## K3AuO (Pm-3m): adjusting share of K replaced by Na to reach a given Young's modulus

This entry determines, by PBEsol calculations in VASP, the share of K replaced by Na at which K3AuO (Pm-3m) attains a Young's modulus of 49.1 GPa within 1.0 GPa. For this question I am restricted to runs at 0, 16.7, 66.7, 83.3 and 100 %.

Beginning with 0 %, I get 31.7 GPa. The first run used a setting at one end of the available range, and its result was too low. Only the settings on one side of it are left, so I run 66.7 % next. It gives 42.6 GPa. The direction was right but the step too short. At 83.3 %, further on, the result is 48.4 GPa. The result 48.4 GPa at 83.3 % lies close enough to 49.1 GPa, and I stop here, having made three runs.